Suppose we need a crystal with an elastic constant C33 of 207.27 GPa, within 6.00 GPa, and we have 8 crystals that contain aluminium to choose from. The elastic constant C33 is calculated with PET-OMat-S in UPET 0.3.1, one candidate at a time. For each candidate we also know the formation energy from previous calculations. These values are collected in the following table.

```
candidate            formation energy (eV/atom)
Al6CuIr (P-6m2)                           −0.30
AlPt4 (I4/m)                              −0.47
Al5GaN6 (P31m)                            −1.31
V3AlC2 (P6_3/mmc)                         −0.55
Sc2AlAg5 (R-3m)                           −0.26
AlCo4Ni2Pt (R-3m)                         −0.05
TiTaAl2Co4 (P4/mmm)                       −0.46
TaAl10Fe (P312)                           −0.13
```

Earlier work on crystals that contain aluminium shows a trend that helps here, since a higher formation energy tends to come with a lower elastic constant C33. Following this trend, we can pick the next candidate more sensibly. The first candidate is TiTaAl2Co4, and the calculation gives an elastic constant C33 of 255.38 GPa. This is too high, so we next try a crystal with a higher formation energy: Sc2AlAg5, whose formation energy is −0.26 eV/atom. It gives 152.25 GPa. From a linear estimate based on the last two results, the target lies at a formation energy of about −0.37 eV/atom. Among those left, Al6CuIr is nearest (−0.30 eV/atom) and gives 211.40 GPa. So this is the crystal we were looking for, with a result close enough to 207.27 GPa. The search took three runs.